Searching among oxygen-doped crystals for a given change in volume per atom

Our task is to find, among 16 oxygen-doped crystals, a crystal whose change in volume per atom equals −1.236 % within 0.070 %. Calculations with r2SCAN in VASP are carried out for one candidate at a time.

The table below lists the distance to the site's neighbours of the candidates, as obtained in earlier calculations.

| candidate | crystal structure | defect | mean distance to neighbours (Å) |
|---|---|---|---|
| CrMo3CN3 | P3m1 | O-doped, cell of 32 atoms | 2.234 |
| CsH | CsCl type | O-doped, cell of 32 atoms | 3.203 |
| ZrTiCN | R3m | O-doped, cell of 28 atoms | 2.309 |
| Ti4C3N | Pm-3m | O-doped, cell of 32 atoms | 2.209 |
| Ti2CN | I4_1/amd | O-doped, cell of 32 atoms | 2.209 |
| Sc3Ga2InN6 | Cm | O-doped, cell of 24 atoms | 2.280 |
| Hf2SnC | P6_3/mmc | O-doped, cell of 32 atoms | 2.315 |
| InN | zinc blende | O-doped, cell of 32 atoms | 2.237 |
| YSc2AlN4 | Cm | O-doped, cell of 32 atoms | 2.315 |
| WMo3C4 | P6_3/mmc | O-doped, cell of 32 atoms | 2.263 |
| K2BrCl | R-3m | O-doped, cell of 28 atoms | 2.993 |
| Y2Sc3N5 | Immm | O-doped, cell of 30 atoms | 2.367 |
| Al2GaN3 | C222 | O-doped, cell of 24 atoms | 1.986 |
| Al4PN3 | Pm | O-doped, cell of 32 atoms | 1.979 |
| ZrTiN | Pmn2_1 | O-doped, cell of 24 atoms | 2.198 |
| CuCSN | P6_3mc | O-doped, cell of 32 atoms | 1.211 |

For oxygen-doped crystals, earlier results indicate that the change in volume per atom is mostly smaller where the distance to the site's neighbours is larger. The choice of candidate is guided accordingly.

1. The search starts at O-doped Ti2CN, whose calculated change in volume per atom is 0.227 %.
2. As the result is too high, we proceed to O-doped CsH, whose distance to the site's neighbours of 3.203 Å is larger. The calculation gives −1.255 %.

The result matches the target of −1.236 % within the tolerance, so this is the crystal we were looking for.